## Search over share of Sn replaced by Ge for the target volume per atom of SrCaSn (Pnma)

At which share of Sn replaced by Ge does the volume per atom of SrCaSn (Pnma) reach 30.74 Å³, within 0.20 Å³? We answer this with PBEsol calculations in GPAW 26.7.0. The available runs cover 0, 25, 50, 75 and 100 % and no other settings.

The search begins at 0 %, with a result of 33.80 Å³. Because the first run already sits at an extreme setting and its value is too high, the search can only move in one direction. The next run takes 50 % and yields 31.84 Å³.

From a linear estimate on the last two points, the target lies at about 78 %. The run at the nearest setting, 75 %, gives 30.83 Å³. With the result inside the tolerance around the target of 30.74 Å³, the search finishes after three runs.

For reference, the following table lists the runs described above in chronological order.

| share replaced (%) | volume per atom (Å³) |
|---|---|
| 0 | 33.80 |
| 50 | 31.84 |
| 75 | 30.83 |